One candidate at a time, PBE calculations in VASP 6.6.1 give the substitution energy of 12 point defects in crystals that contain nitrogen, until one reaches 1.4 eV within 0.3 eV.

Earlier calculations give the change in volume per atom of each candidate, listed below.

| candidate | crystal structure | defect | change in volume (%) |
|---|---|---|---|
| YBe2BrN2 | P-6m2 | Se-doped, cell of 24 atoms | -1.14 |
| HfTiN2 | P3m1 | Zr-doped, cell of 48 atoms | 0.17 |
| ZrMoN2 | P-6m2 | Cl-doped, cell of 36 atoms | 5.15 |
| GaInN2 | P3m1 | Sn-doped, cell of 36 atoms | 2.20 |
| HfN | rock salt | S-doped, cell of 32 atoms | 3.11 |
| Al2PN | P3m1 | Zn-doped, cell of 36 atoms | 0.07 |
| CaCN2 | R-3m | Ga-doped, cell of 32 atoms | 2.91 |
| TaN | WC type | Bi-doped, cell of 36 atoms | 2.29 |
| ZrHf2CN | R3m | P-doped, cell of 35 atoms | 2.52 |
| Si3N4 | P31c | Se-doped, cell of 28 atoms | 5.25 |
| Hf2TaNbN4 | P3m1 | Zr-doped, cell of 32 atoms | 0.75 |
| ZnSiN2 | Pna2_1 | Al-doped, cell of 32 atoms | 1.26 |

Earlier results for point defects in crystals that contain nitrogen show that those with a larger change in volume per atom mostly have a higher substitution energy. The search uses this to choose the next candidate.

1. For Ga-doped CaCN2, the first candidate, the result is 4.3 eV.
2. The result lies above the target. Next is Zr-doped Hf2TaNbN4, whose change in volume per atom of 0.75 % is smaller, and the calculation gives -1.3 eV.
3. The linear estimate from the last two results is a change in volume per atom of about 1.79 %. The closest remaining candidate is Sn-doped GaInN2, with 2.20 %. It gives 1.4 eV.

That is within the tolerance, which ends the search with this crystal.